Protocol: selecting one of the crystals of three elements by its onset of strong absorption

The question is which of 13 crystals of three elements has an onset of strong absorption of 5.794 eV, within 0.100 eV. I calculate the onset of strong absorption for one candidate at a time with HSE06 in VASP 6.6.1. Earlier calculations give the following minimum direct gap for the candidates.

| candidate | structure | minimum direct gap (eV) |
|---|---|---|
| AlCuO2 | P6_3/mmc | 4.0 |
| Ba3CdO4 | Amm2 | 1.6 |
| CdGeP2 | I-42d | 1.7 |
| Li3BiO4 | I-43m | 2.9 |
| SiPb6O8 | F-43m | 3.5 |
| LaYO3 | cubic perovskite | 3.5 |
| ZnSnP2 | I-42d | 1.7 |
| Mg5HgO6 | P-6m2 | 1.1 |
| SiC2N4 | Pn-3m | 5.6 |
| MgSiO3 | Cmcm | 7.1 |
| MgSiAs2 | I-42d | 1.8 |
| LaInO3 | cubic perovskite | 4.5 |
| BaTiO3 | P4mm | 3.8 |

For crystals of three elements, earlier results show the minimum direct gap and the onset of strong absorption mostly rising together: a larger minimum direct gap, a higher onset of strong absorption. I choose the candidates with this in mind.

1. For the first candidate, ZnSnP2, the result is 2.674 eV.
2. With the result below the target, I go to a larger minimum direct gap and calculate SiC2N4 (5.6 eV). It gives 5.767 eV.

The result is close enough to 5.794 eV, so this crystal is my answer.